Selecting from films with (110) faces by surface energy

Target: a surface energy of 0.7 J/m² ± 0.1 J/m², sought among 12 films with (110) faces. Each candidate is a separate PBE calculation in VASP 6.6.1. The table below lists the mean nearest-neighbour distance of each candidate, taken from earlier calculations.

| candidate | crystal structure | film | mean nearest-neighbour distance (Å) |
|---|---|---|---|
| TiNbRu2(110) | Heusler | 8.8 Å | 2.62 |
| AlN(110) | zinc blende | 4.7 Å | 1.83 |
| LuInAu2(110) | Heusler | 4.9 Å | 2.92 |
| LiGaAg2(110) | Heusler | 4.5 Å | 2.74 |
| ScAuGe(110) | half-Heusler | 6.7 Å | 2.71 |
| HfReTe2S2(110) | Imm2 | 10.5 Å | 2.52 |
| KTlI2(110) | P4/mmm | 12.2 Å | 3.58 |
| GaSb(110) | zinc blende | 13.2 Å | 2.68 |
| Cs2LiCl3(110) | Cmcm | 8.4 Å | 2.68 |
| Na3Sb(110) | Fm-3m | 5.3 Å | 3.10 |
| HfN(110) | rock salt | 14.5 Å | 2.22 |
| CdSiAs2(110) | I-42d | 4.2 Å | 2.39 |

Earlier work on films with (110) faces suggests that their mean nearest-neighbour distances and surface energies mostly move in opposite directions, a larger mean nearest-neighbour distance going with a lower surface energy. That guided the selection here.

1. The search begins with AlN(110), whose surface energy comes out at 2.3 J/m².
2. Too high. Moving to a larger mean nearest-neighbour distance, the search takes TiNbRu2(110), at 2.62 Å, which returns 2.1 J/m².
3. The value is above the target, so Na3Sb(110) is chosen for its larger mean nearest-neighbour distance of 3.10 Å. Its result is 0.3 J/m².
4. Draw a straight line through the last two results. It reaches the target near a mean nearest-neighbour distance of 2.99 Å. The closest remaining candidate is LuInAu2(110) (2.92 Å), and it gives 0.8 J/m².

That matches 0.7 J/m² closely enough, so the search stops after four runs.